Goal: among 13 crystals that contain magnesium, find one whose electronic permittivity is 5.9 within 0.1. Method: r2SCAN calculations in the unnamed plane-wave code, one candidate after another. The following table gives the band gap of the candidates, taken from earlier calculations.

| candidate | structure | band gap (eV) |
|---|---|---|
| Mg2Cd2Te3Se | C2 | 1.969 |
| MgZnGaAgS4 | I-4 | 2.414 |
| Mg4ClF7 | Pm | 5.136 |
| BaMgSO | Cmcm | 3.022 |
| Mg2ZnHgTeS3 | Cm | 1.751 |
| Mg2C3 | Pnnm | 1.987 |
| Mg2SeS | R3m | 3.457 |
| Ca2MgSe3 | Cc | 3.498 |
| CaMg3Se4 | Cm | 3.193 |
| MgSn2Br6 | P-31m | 2.065 |
| SrMgC4 | Cmmm | 2.309 |
| MgS | P6_3mc | 4.141 |
| MgAlGaSe4 | I-4 | 2.933 |

To decide which candidate to try, we use what is known about crystals that contain magnesium. Earlier results show that those with a larger band gap mostly have a lower electronic permittivity. First, MgS is calculated. The result is an electronic permittivity of 3.8. This is too low, so the next candidate should have a smaller band gap. We take SrMgC4, whose band gap is 2.309 eV. It gives 3.4. Against the expected tendency, SrMgC4 moved the result away from the target. The band gap alone does not determine the outcome. The search goes on. To raise the result, we choose a smaller band gap. The candidate Mg2Cd2Te3Se (1.969 eV) gives 5.9. This matches the target of 5.9 within the tolerance, so this crystal is the one we are looking for.